Suppose we need AlIn3AsP3 (Amm2) with a lattice parameter c of 7.74 Å, within 0.01 Å. Which pressure achieves this? Calculations with PBE in VASP will tell. Calculations are available only at the following settings: 0, 1, 2 and 3 GPa.

A first calculation at 0 GPa returns 7.80 Å.

The value so far is too high. Because pressure usually shortens the lattice parameters, the next setting should lie on the side this indicates, so we try 2 GPa. It gives 7.74 Å. Since this result is within the tolerance of the target, no further run is needed.